Screening crystals of space group C2 for a target band gap

One candidate at a time, PBE calculations in Quantum ESPRESSO 7.5 give the band gap of 9 crystals of space group C2, until one reaches 1.57 eV within 0.20 eV. The crystal structures were relaxed beforehand with PBEsol. Known values of the mean atomic mass for the candidates:

```
candidate,mean atomic mass (u)
AlGaP2O8,23.9
Si2Ge3PbN8,42.4
SiGeO4,27.5
Si5Ge2C3,32.2
Zr3HfSi6Ge2,63.8
Al2Cu2SeS3,44.5
Al8CoCu3,38.8
HfTiSi2Ge2,71.3
Tc2N3F3,36.6
```

The choice is guided by earlier results for crystals of space group C2: where the mean atomic mass is higher, the band gap is mostly smaller.

HfTiSi2Ge2 comes first and gives 0.00 eV.

To raise the result, Zr3HfSi6Ge2 is chosen for its lower mean atomic mass of 63.8 u. It gives 0.00 eV.

The result is too low. Next is Al2Cu2SeS3, whose mean atomic mass is lower (44.5 u), giving 1.52 eV.

This is within tolerance of the target, 1.57 eV, so this crystal is the one sought. The search took three runs.